We seek the strain along [001] under uniaxial stress at which the density of FeNi9Pt2 (P4/mmm) equals 11.352 g/cm³ to within 0.006 g/cm³. The calculations use PBE as implemented in VASP 6.6.1. Runs are limited to -2, -1, 0, +1 and +2 %, and no intermediate settings are available.

A first calculation is made at −2 % and gives 11.437 g/cm³. So far the value is too high. It is known that stretching a crystal usually lowers its density. The search therefore moves to −1 %, which gives 11.412 g/cm³. The last two results define a straight line that meets the target at about +1.4 %. At +1 %, the nearest setting available, the value is 11.355 g/cm³. This lies within the tolerance, and the search is complete after three runs in total.